To find out which number of layers gives Ga2Te2ICl (P2/m) a minimum direct gap of 1.66 eV, within 0.01 eV, we carry out a series of PBE+D3(BJ) calculations in VASP. Calculations are available only at the following settings: 1, 2, 3 and 4 layers.

A first calculation at 4 layers yields 1.56 eV. The opening run was placed at the edge of the range of settings. Its result fell short of the target, which leaves only the settings on one side to explore. Moving to 3 layers gives 1.57 eV. We are closer but not there yet, so the next run goes further, to 1 layer. It yields 1.83 eV. The target lies between the results at 1 layer and 3 layers, so we try 2 layers, which lies between them. It gives 1.66 eV. That is close enough to the target of 1.66 eV, and the search stops.